We sought, among 10 crystals that contain potassium, one with a transverse speed of sound of 2.15 km/s, within 0.03 km/s. The transverse speed of sound was calculated for one candidate at a time, using PET-OMat-S+D3(BJ) in UPET.

Values of the mean nearest-neighbour distance from earlier calculations are available for all candidates and are collected in the table below.

```
candidate          mean nearest-neighbour distance (Å)
K2AlInTe4 (I-42m)                               2.9093
KLaBrN (R3m)                                    2.7722
K2Na2H4SeS3 (Cm)                                1.8640
KAgBr2 (P4/mmm)                                 3.0503
RbKIBr (P4/mmm)                                 3.4695
K8SeS3 (Pm-3m)                                  3.1990
KBaI3 (Pnma)                                    3.4242
K2MgSnF6 (C2/m)                                 2.2659
K2GaAgF6 (Fm-3m)                                2.1918
KHgSb (P6_3/mmc)                                3.1134
```

In earlier results for crystals that contain potassium, those with a larger mean nearest-neighbour distance were mostly found to have a lower transverse speed of sound, and the candidates were selected accordingly.

The first candidate, K8SeS3, gives a transverse speed of sound of 2.08 km/s.

Being too low, the value calls for a smaller mean nearest-neighbour distance. For KHgSb, with 3.1134 Å, the result is 1.59 km/s.

Against the expected trend, KHgSb moved the result further from the target. Since the mean nearest-neighbour distance does not account for everything, we continued. Next, K2MgSnF6 was chosen for its smaller mean nearest-neighbour distance of 2.2659 Å, since the previous value was too low. It yields 2.37 km/s.

Being too high, the value calls for a larger mean nearest-neighbour distance. For KLaBrN, with 2.7722 Å, the result is 2.14 km/s.

With this result within the tolerance, the crystal meets the target of 2.15 km/s, and no further candidates were examined.